Among 10 crystals that contain tellurium, we look for a band gap of 0.821 eV, within 0.040 eV. Calculations with RPBE in Quantum ESPRESSO test the candidates one after another. The geometry was not relaxed here. That step used PBEsol beforehand. The mean atomic mass of each candidate is already known:

| candidate | mean atomic mass (u) |
|---|---|
| ZnCdTeSe (P3m1) | 96.1 |
| ZrTeO (I-4m2) | 78.3 |
| Zn4TeSe3 (Amm2) | 78.3 |
| CuTe2I (P2_1/c) | 111.4 |
| Zn4TeS3 (Amm2) | 60.7 |
| KAgTe (P4/nmm) | 91.5 |
| ZnHg2Te2S (Imm2) | 125.6 |
| Zn4TeSe2S (Pm) | 72.4 |
| Mg3Te2Se (P3m1) | 67.8 |
| ZnHg4Te5 (R3m) | 150.6 |

For crystals that contain tellurium, earlier results help. When the mean atomic mass is higher, the band gap is mostly smaller. The choice follows this trend.

The search begins with ZnCdTeSe. It gives 0.935 eV. Above target, so the search turns to a higher mean atomic mass. CuTe2I has 111.4 u and gives 0.810 eV. Close enough. This is the crystal with a result near 0.821 eV, and no more candidates are needed.